Using PBE in VASP 6.6.1, we compute the formation energy of 13 crystals that contain zirconium one by one until a candidate reaches -3.33 eV/atom within 0.10 eV/atom.

The table below lists the mean atomic mass, which we know in advance for all candidates.

| candidate | mean atomic mass (u) |
|---|---|
| KZr2BiO6 (Amm2) | 52.65 |
| ScZrCoGe4 (Cmcm) | 69.38 |
| Zr3Hf3N4 (C2/m) | 86.52 |
| Zr2HgN2 (P4mm) | 82.21 |
| ZrS (NiAs type) | 61.64 |
| Zr3CrCo8 (R3m) | 66.43 |
| Zr2Cr4Si5 (Ibam) | 48.26 |
| Sc2ZrPbO6 (P4/mmm) | 48.43 |
| ZrFe3Mo3Sn6 (Cmm2) | 96.84 |
| CaZrO3 (Imma) | 35.86 |
| Zr2WSnS8 (C2/m) | 61.79 |
| Zr2HfSiO8 (I-4m2) | 43.08 |
| ZrTa2MoSi8 (C222) | 64.48 |

In earlier results for crystals that contain zirconium, crystals with a higher mean atomic mass mostly show a higher formation energy. The search relies on this trend.

We start with Sc2ZrPbO6 and obtain a formation energy of -2.50 eV/atom. Since the result is too high, the next candidate has a lower mean atomic mass. CaZrO3 (35.86 u) gives -3.31 eV/atom. This crystal fulfils the criterion, which concludes the search.